Adjusting biaxial strain in the (0001) plane to reach a target density in SiSn (R3m)

Calculations at the GFN1-xTB level in tblite are used here to find at which biaxial strain in the (0001) plane the density of SiSn (R3m) equals 4.53 g/cm³, within 0.01 g/cm³. We can run the calculations at -1.5, -1, -0.5 and 0 %, and at no other settings.

A first run at 0 % comes out at 4.49 g/cm³. Our value at this stage is too low, and stretching a crystal usually lowers its density. The next setting is therefore −0.5 %, with a result of 4.52 g/cm³. With this result inside the tolerance, no further runs are needed.